### Finding the strain along [100] under uniaxial stress that gives SrMn2O4 (I4_1/a) the minimum direct gap we want

We now use the unnamed code and PBE to find out at what strain along [100] under uniaxial stress the minimum direct gap of SrMn2O4 (I4_1/a) comes to 1.20 eV, allowing a tolerance of 0.01 eV. Each calculation has to use one of the settings listed here: 0, +0.5, +1 and +1.5 %.

Our first calculation is at 0 %. The result is 1.23 eV. Our first run sat at one end of the range of settings, and the value it gave was too high. The only way forward is towards the other end, so we try +1 % next and obtain 1.17 eV.

Using a linear estimate based on the last two runs, the target should lie at about +0.50 %. We try +0.5 %, the nearest available setting, which gives 1.20 eV. This lies within the tolerance, so the search is finished after three runs.